### Setting the mean nearest-neighbour distance of Si (P6_3/mmc) by way of the biaxial strain in the (10-10) plane

The aim is to find the biaxial strain in the (10-10) plane at which Si (P6_3/mmc) has a mean nearest-neighbour distance of 2.3630 Å, to within 0.0007 Å. The runs use LAK in VASP 6.6.1. The available settings are -1, -0.5, 0, +0.5 and +1 %, and no others.

A first run at 0 % comes out at 2.3610 Å. We are too low at the moment. Since stretching a crystal usually moves its atoms apart, +0.5 % is the sensible next step. It comes out at 2.3628 Å. Close enough to the target of 2.3630 Å. The search ends after two runs.